**Selecting among films with (11-20) faces by ionisation energy**

The question here is which of 14 films with (11-20) faces has an ionisation energy of 1.6 eV, within 0.1 eV, with the ionisation energy calculated for one candidate at a time at the PBE level in Quantum ESPRESSO. Earlier calculations provide the band gap for every candidate, as summarised below.

<table>
<tr><th>candidate</th><th>crystal structure</th><th>film</th><th>band gap (eV)</th></tr>
<tr><td>LaYSb2(11-20)</td><td>R-3m</td><td>4.5 Å</td><td>0.7</td></tr>
<tr><td>AlGaAg2O4(11-20)</td><td>P-3m1</td><td>4.5 Å</td><td>1.2</td></tr>
<tr><td>MgCd4Se5(11-20)</td><td>R3m</td><td>8.7 Å</td><td>1.5</td></tr>
<tr><td>BaCd2TeC(11-20)</td><td>P3m1</td><td>6.6 Å</td><td>0.7</td></tr>
<tr><td>Ca2HN(11-20)</td><td>P-3m1</td><td>3.5 Å</td><td>0.3</td></tr>
<tr><td>Ga2InSb2P(11-20)</td><td>P3m1</td><td>8.7 Å</td><td>0.9</td></tr>
<tr><td>AlGaPN(11-20)</td><td>R3m</td><td>7.1 Å</td><td>1.0</td></tr>
<tr><td>MnCdSe2(11-20)</td><td>R3m</td><td>8.6 Å</td><td>0.5</td></tr>
<tr><td>ScH2Cl(11-20)</td><td>P6/mmm</td><td>3.6 Å</td><td>2.5</td></tr>
<tr><td>GaIn2SbP2(11-20)</td><td>P3m1</td><td>4.3 Å</td><td>1.6</td></tr>
<tr><td>Cd3TeS2(11-20)</td><td>P-3m1</td><td>8.0 Å</td><td>0.3</td></tr>
<tr><td>AlGa2B2P5(11-20)</td><td>R3m</td><td>7.2 Å</td><td>1.0</td></tr>
<tr><td>AlBiO3(11-20)</td><td>R3c</td><td>8.1 Å</td><td>2.9</td></tr>
<tr><td>ZnHg4S5(11-20)</td><td>R3m</td><td>8.3 Å</td><td>0.9</td></tr>
</table>

Earlier results for films with (11-20) faces show that those with a larger band gap mostly have a higher ionisation energy, and this trend guided the choice of candidates.

1. Calculated first, MgCd4Se5(11-20) has an ionisation energy of 5.8 eV.
2. Too high a result leads next to Ca2HN(11-20), whose band gap of 0.3 eV is smaller, and the calculation gives 1.5 eV.

This value matches the target of 1.6 eV within the tolerance, so this crystal is the one sought.